At what thickness of a film with (10-10) faces is the density of states near the Fermi level of TaN (NiAs type) equal to 0.291 states/eV per atom, within 0.010 states/eV per atom? We answer with PBEsol runs in GPAW. Only the settings 5, 7.5, 10 and 12.5 Å can be used for runs.

Run 1, at 10 Å, gives 0.373 states/eV per atom.

This is too high, and one run cannot show which way to go, so a second run is made at 12.5 Å. It gives 0.291 states/eV per atom.

This lies within the tolerance, so the search ends after two runs.